# Selecting one of the films with (110) faces by its electron affinity

Among 11 films with (110) faces, one is sought whose electron affinity lies within 0.1 eV of 2.8 eV. Each candidate is calculated in turn with PBEsol in Quantum ESPRESSO 7.5. Structural relaxation preceded these calculations and was done with PBE.

The band gap of each candidate is known from earlier calculations and is listed below.

| candidate | crystal structure | film | band gap (eV) |
|---|---|---|---|
| GaP(110) | zinc blende | 5.8 Å | 0.44 |
| AlP(110) | zinc blende | 17.5 Å | 1.08 |
| BP(110) | – | 10 Å, P at the surface | 0.42 |
| InCuSe2(110) | I-42d | 6.2 Å | 0.79 |
| CdTe(110) | – | 12 Å, Te at the surface | 1.17 |
| MgO(110) | zinc blende | 6.5 Å | 2.84 |
| Mg2ZnCdO4(110) | P4mm | 11.1 Å | 0.87 |
| MgZnO2(110) | P4/mmm | 10.7 Å | 1.19 |
| In2Se3(110) | Imm2 | 11.6 Å | 1.19 |
| LiAgF2(110) | I-42d | 9.2 Å | 1.78 |
| SiC(110) | zinc blende | 20.1 Å, H-capped | 1.43 |

Within films with (110) faces, the band gap and the electron affinity have so far tended to move in opposite directions, those with a larger band gap mostly having a smaller electron affinity. This informs the selection.

Candidate 1: Mg2ZnCdO4(110). Result: 3.9 eV. Above target. Next: LiAgF2(110), larger band gap (1.78 eV). Result: 4.5 eV. Against the rule of thumb, LiAgF2(110) lies further from the target than before. The band gap evidently does not decide the matter alone, and the search goes on. Since the value lies above the target, MgO(110) is chosen for its larger band gap of 2.84 eV. Its result is 2.8 eV. This crystal is therefore the one sought, and no further candidates are examined.